Worked exercise: using PBE in VASP, determine the share of Zn replaced by Mg for which the maximum zone-centre vibration frequency of ZnO (rock salt) equals 531 cm⁻¹ to within 5 cm⁻¹. Runs are available at 0, 25, 50, 75 and 100 % only, so the answer must be sought among these settings.

At 25 % the calculation gives 456 cm⁻¹. The value is below the target. One run alone does not show the direction to move in, so we try 75 % next and obtain 506 cm⁻¹. A linear estimate from the last two runs puts the target at roughly 100 %. The nearest setting we can use is 100 %, and there the result is 533 cm⁻¹. This is within the tolerance, so the search stops here.